The task is to find the biaxial strain in the (10-10) plane that brings the strain normal to the plane of Zr5CuPb3 (P6_3/mcm) to −0.6 %, within 0.1 %, using PBE in the unnamed code. Before guessing, remember that the setting can only be -1, -0.5, +0.5 and +1 %, because those are the runs we are able to do.

Starting with −1 %, the result is 0.6 %.
With the value too high, and given that a crystal that is stretched in a plane usually gets thinner across it, the next setting to try is +0.5 %. It gives −0.3 %.
If the change were linear, the target would be at about +1.00 %. Nearest to that is +1 %, and the run there gives −0.6 %.
Here the result is inside the tolerance, and the search is done after three runs.